The question is which of 16 crystals of space group P31m has a minimum direct gap of 1.25 eV, within 0.10 eV. It is answered by calculating the minimum direct gap of the candidates one by one, with PBEsol in Quantum ESPRESSO. For each candidate, the formation energy has been calculated before. The values are as follows.

```
candidate	formation energy (eV/atom)
ScGa3In2N6	-0.5439
Al3Ga2BN6	-1.0922
Sc2AlGa3N6	-1.1159
Rb4Au6S5	-0.6004
ScAl2B3N6	-0.9719
AlGa5As6	-0.3229
Tl4Au6S5	-0.1533
Ga5InN6	-0.5011
Al5GaAs6	-0.4108
MgCd5O6	-1.2781
Al5GaP6	-0.5433
ScAl2Ga3N6	-1.0773
AlGa3In2N6	-0.5340
Al3GaB2N6	-1.1001
YSc3Ga3In2N9	-0.8980
Al3GaB2P6	-0.3277
```

For crystals of space group P31m, the formation energy and the minimum direct gap have mostly moved in opposite directions in earlier results: a higher formation energy went with a smaller minimum direct gap. The next candidate is chosen on this basis. The first candidate is ScGa3In2N6, for which a minimum direct gap of 1.45 eV is obtained. This result is too high, so a crystal with a higher formation energy is chosen next: Ga5InN6, whose formation energy is −0.5011 eV/atom. It gives 1.36 eV. A higher formation energy should bring the value down, so Al5GaAs6 is chosen, with −0.4108 eV/atom. Its result is 1.40 eV. The result for Al5GaAs6 has moved away from the target, against the rule of thumb. So formation energy is not all that counts, and the search is continued. A higher formation energy should bring the value down, so Al3GaB2P6 is chosen, with −0.3277 eV/atom. Its result is 1.32 eV. The crystal that was sought has thus been found.